The goal is a transverse strain of −0.460 % for Cd3HgS4 (P3m1), within 0.050 %. We vary the strain along [11-20] under uniaxial stress and calculate each setting with Stillinger-Weber in LAMMPS 22 Jul 2025. We pick the answer from -2, -1, +1 and +2 %, because those are the only settings we can run.

Our first run uses −1 % and returns 0.245 %.

The current value is too high. Physics tells us that a crystal that is stretched in one direction usually shrinks across it. On that basis we pick +2 % next and get −0.487 %. That is close enough to the target of −0.460 %, and the search ends.